GeTe (R3m): solving for the strain along [1-100] under uniaxial stress that yields a given transverse strain

This search looks for the strain along [1-100] under uniaxial stress that brings the transverse strain of GeTe (R3m) to -0.38 % within 0.04 %, using the unnamed plane-wave code with r2SCAN. You can choose from -1, -0.5, +0.5 and +1 %. Other settings cannot be run.

Our first setting is +0.5 %, which gives -0.16 %.

So far the value is too high, and a crystal that is stretched in one direction usually shrinks across it. That points to +1 % as the next setting, and it gives -0.36 %. Since the value is within the tolerance, the workflow stops at this point.